# Dependence of the volume per atom of Mg2WB6 (P6/mmm) on biaxial strain in the (0001) plane

At what biaxial strain in the (0001) plane does Mg2WB6 (P6/mmm) have a volume per atom of 9.13 Å³, within 0.02 Å³? Calculations with PET-OMat-S in UPET answer this. The data cover the settings -1, 0, +1 and +2 % and no others.

At 0 %, the starting point, the result is 9.27 Å³.

So far the result is too high, and stretching a crystal usually gives it more volume. The search therefore moves to -1 %, which gives 9.12 Å³. With that, the result lies within the tolerance, and the search stops after two runs.